This record addresses the following question: at which pressure does the minimum optical phonon frequency of Ba2SrO3 (Cmcm) reach 86 cm⁻¹, within 1 cm⁻¹? The answer is determined by calculations with r2SCAN in the unnamed plane-wave code. The search is restricted to the computed settings, namely 0, 1.5, 3, 4.5 and 6 GPa.

The search begins at 1.5 GPa, where the result is 89 cm⁻¹. Being too high, the result calls for a second run. With no direction known from one run, 3 GPa is chosen, giving 92 cm⁻¹. A linear estimate from the last two results places the target near 0.0 GPa. The closest setting, 0 GPa, gives 86 cm⁻¹. With 86 cm⁻¹ at 0 GPa, the target of 86 cm⁻¹ is met. In total, three runs were required.